# Searching among crystals of three elements for a chosen band gap

Our question is which of 16 crystals of three elements has a band gap of 1.0 eV, allowing a tolerance of 0.2 eV. We calculate the band gap with PBE0 in VASP, one candidate after another. It is important to know that the atomic positions and cell shapes came from an earlier relaxation with PBEsol. For each candidate the mean atomic mass is known in advance, as the following table shows.

```
candidate         structure  mean atomic mass (u)
ScGaN2                 R-3m                    36
Al3InN4                P3m1                    31
Lu3TaO7              C222_1                    74
Cd3Se2S               I-4m2                    88
TiGe2O6                  C2                    32
Zn4TeS3                  Cm                    61
Zn4GeBr4              P-43m                    73
TiSi3O8                Immm                    22
SrSnO3               I4/mcm                    51
ScAl3N4                P3m1                    23
SrTiO3     cubic perovskite                    37
ScAuSn         half-Heusler                   120
ScInN2                 R-3m                    47
CuAgI2                P-4m2                   106
AlAgO2             P6_3/mmc                    42
Li4TeO5                 P-1                    24
```

Earlier results for crystals of three elements show that those with a higher mean atomic mass mostly have a smaller band gap, and we can use this to guide our choice.

The first candidate is Zn4GeBr4, and the calculation gives a band gap of 1.8 eV. To bring the value down toward the target, we pick a crystal with a higher mean atomic mass, namely Cd3Se2S with 88 u. It yields 2.3 eV. Contrary to the rule, Cd3Se2S takes us further from the target. Clearly the mean atomic mass alone does not decide the outcome, so we carry on. Since the result is too high, the next candidate should have a higher mean atomic mass. ScAuSn, at 120 u, gives 1.0 eV. With this result we have found the crystal we were after, and no further calculations are needed. In total, the search for 1.0 eV took three runs.